### Screening of crystals that contain hafnium for a prescribed volume per atom

This search determines which of 14 crystals that contain hafnium reaches a volume per atom of 17.951 Å³ within 0.300 Å³. The volume per atom is obtained with optB88-vdW in VASP, for one candidate per run.

Candidates and their known mean atomic mass:

```json
[
  {"candidate": "HfIr3", "structure": "Cu3Au type", "mean atomic mass (u)": 188.8},
  {"candidate": "Hf2Ag", "structure": "I4/mmm", "mean atomic mass (u)": 155.0},
  {"candidate": "NaLaHf2O6", "structure": "P4/mmm", "mean atomic mass (u)": 61.5},
  {"candidate": "HfGaNi", "structure": "P-62m", "mean atomic mass (u)": 102.3},
  {"candidate": "HfPbO3", "structure": "cubic perovskite", "mean atomic mass (u)": 86.7},
  {"candidate": "Hf2PC", "structure": "R-3m", "mean atomic mass (u)": 100.0},
  {"candidate": "Hf3GeO8", "structure": "P-43m", "mean atomic mass (u)": 61.3},
  {"candidate": "Hf3TaN4", "structure": "P4/mmm", "mean atomic mass (u)": 96.6},
  {"candidate": "ZrHf2C3", "structure": "P-3m1", "mean atomic mass (u)": 80.7},
  {"candidate": "Hf3W4Si5", "structure": "Cm", "mean atomic mass (u)": 117.6},
  {"candidate": "Hf4CoP", "structure": "P4/mcc", "mean atomic mass (u)": 134.0},
  {"candidate": "ZrHfC2", "structure": "R-3m", "mean atomic mass (u)": 73.4},
  {"candidate": "Hf2CN", "structure": "P4/mmm", "mean atomic mass (u)": 95.7},
  {"candidate": "HfAlNi2", "structure": "Heusler", "mean atomic mass (u)": 80.7}
]
```

Among crystals that contain hafnium, a higher mean atomic mass has mostly gone with a larger volume per atom in earlier results. The next candidate is chosen on this basis.

Candidate 1: Hf2Ag. Calculated volume per atom: 20.475 Å³.

To lower the result, Hf3W4Si5 is chosen, whose mean atomic mass is lower (117.6 u). Its value is 16.829 Å³.

Linear estimate: target at mean atomic mass ≈ 129.1 u. Nearest remaining candidate: Hf4CoP, mean atomic mass 134.0 u. Result: 17.887 Å³.

The result agrees with the target of 17.951 Å³ within the tolerance. This crystal is therefore the one sought, found after three runs.